Screening crystals that contain cadmium for a target band gap

Which of 8 crystals that contain cadmium has a band gap of 0.4 eV, within 0.1 eV? We calculate the band gap for one candidate at a time with vdW-DF3-opt1 in Quantum ESPRESSO.

The following table gives the known formation energy of the candidates. All values are from earlier calculations.

| candidate | structure | formation energy (eV/atom) |
|---|---|---|
| CdSe | P3_221 | -0.488 |
| CdSn4Te5 | I4 | -0.312 |
| ZrCdN2 | P3m1 | -0.919 |
| ZnInCdCuS4 | I-4 | -0.686 |
| Cd2TeSe | P4/nmm | -0.352 |
| CdSn4S5 | I4 | -0.587 |
| CdSn4Se5 | I4/m | -0.487 |
| InCd2CuS4 | I-42m | -0.633 |

The choice follows a trend seen in earlier results for crystals that contain cadmium. When the formation energy is higher, the band gap is mostly smaller. We start with ZrCdN2. It gives 1.3 eV. This is too high. So a crystal with a higher formation energy is next: CdSe, with -0.488 eV/atom. It gives 0.3 eV. This crystal is the match. The search took two runs.